### The share of Rb replaced by Cs that gives RbF (rock salt) a chosen lattice parameter a

At which share of Rb replaced by Cs does RbF (rock salt) have a lattice parameter a of 5.8712 Å, to within 0.0200 Å? We address this with PBEsol calculations in the unnamed code. The set of possible settings was limited to 0, 25, 50, 75 and 100 %.

At 25 %, the calculation yields 5.7129 Å.

The target is higher than this. A second point at 0 % is taken to find the direction. It returns 5.6094 Å.

The change made things worse. We therefore go to the other side, at 50 %. It gives 5.8037 Å.

The last two runs suggest, on a straight line, a setting of about 67 %. The closest available choice is 75 %, which gives 5.8837 Å.

This value meets the target of 5.8712 Å within the tolerance. The search is complete.